Using SevenNet 0.13.0 and SevenNet-0, we look for the biaxial strain in the (010) plane at which the calculated density of Ni3Ag3Sn2 (Pmm2) equals 9.507 g/cm³, allowing a deviation of 0.004 g/cm³. The set of possible settings is fixed: runs can be made at -1, -0.5, 0, +0.5 and +1 %, but not at any other value.

We begin with a run at 0 %, which gives 9.489 g/cm³. Since the value is too low and stretching a crystal usually lowers its density, there is no need to test settings on the other side. The next run, at −0.5 %, produces 9.508 g/cm³. This meets the target of 9.507 g/cm³ within the tolerance, and the search is complete.